At which pressure does the Young's modulus of ZnO (wurtzite) reach 81 GPa, within 1 GPa? PBEsol calculations in Quantum ESPRESSO 7.5 answer this. Calculations are available only at 0, 4, 8 and 12 GPa.

First run: 0 GPa, giving 109 GPa. Because the first run, at the end of the range, gave too high a value, all remaining candidates lie on one side. The next is 4 GPa, with a result of 101 GPa.

A straight line through the last two runs reaches the target at about 14.0 GPa. The nearest available setting, 12 GPa, gives 81 GPa. The result lies within the tolerance, and the search stops here.